Worked solution: matching the mean nearest-neighbour distance of TaCr3CN3 (P3m1) by choice of strain along [0001] under uniaxial stress

Problem: at which strain along [0001] under uniaxial stress does the mean nearest-neighbour distance of TaCr3CN3 (P3m1) reach 2.0358 Å, within 0.0005 Å? I answer this with PBEsol calculations in the unnamed plane-wave code. The settings available to me are -1.6, -0.8, 0, +0.8 and +1.6 %, and nothing in between.

My first calculation is at +1.6 %, and the result is 2.0436 Å.

The result is too high. I know that stretching a crystal usually moves its atoms apart, so the next setting is 0 %. It gives 2.0384 Å.

From the last two points, a straight line gives roughly −0.80 %. The closest setting I can use is −0.8 %, and it gives 2.0357 Å.

With this I have met the target of 2.0358 Å after three runs.